Finding the biaxial strain in the (010) plane that gives ZrTiSi4 (F222) a chosen mean nearest-neighbour distance

Calculations with PBEsol in GPAW are used to answer one question: at which biaxial strain in the (010) plane does ZrTiSi4 (F222) reach a mean nearest-neighbour distance of 2.610 Å, within 0.004 Å? The choice is restricted. Runs are possible at -1.6, -0.8, 0, +0.8 and +1.6 %, and not at values in between.

A first calculation at 0 % gives 2.590 Å. Here the result is too low. Since stretching a crystal usually moves its atoms apart, we can tell where to look rather than guess. The next run uses +1.6 %, and it yields 2.628 Å. A linear estimate from the last two runs puts the target at about +0.84 %. The closest setting we can use is +0.8 %, and it gives 2.609 Å. This meets the target of 2.610 Å within the tolerance. The search took three runs.